Biaxial strain in the (001) plane required for a given mean nearest-neighbour distance in ZrC (rock salt)

Calculations (r2SCAN, the unnamed code) are used to find at which biaxial strain in the (001) plane the mean nearest-neighbour distance of ZrC (rock salt) equals 2.3402 Å, to within 0.0010 Å. The available settings are limited to 0, +0.75, +1.5 and +2.25 %.

Starting at +0.75 %, a value of 2.3476 Å is found.
The value is above the target. A second run at +2.25 % is made to find the direction and gives 2.3321 Å.
A straight line through the last two runs reaches the target at about +1.47 %. The nearest available setting, +1.5 %, gives 2.3397 Å.
This meets the target of 2.3402 Å within the tolerance. No further runs were made.